# Band gap of Si2As3PO14 (P1) as a function of biaxial strain in the (001) plane

Which biaxial strain in the (001) plane gives Si2As3PO14 (P1) a band gap of 4.551 eV, to within 0.030 eV? Calculations with HSE06@PBE in GPAW 26.7.0 are used to find out. All structures had been relaxed with PBEsol before these calculations were made. Consider only -2, -1, 0, +1 and +2 %, since runs at any other setting are not possible here.

The run at 0 % returns 4.707 eV. Since the value is too high and one run does not fix the direction, a second point is taken at −2 %. It gives 4.921 eV.

A straight line through the last two runs reaches the target at about +1.5 %. The nearest available setting is +1 %, which gives 4.572 eV. Result: +1 %, with 4.572 eV, which is within tolerance of the target 4.551 eV.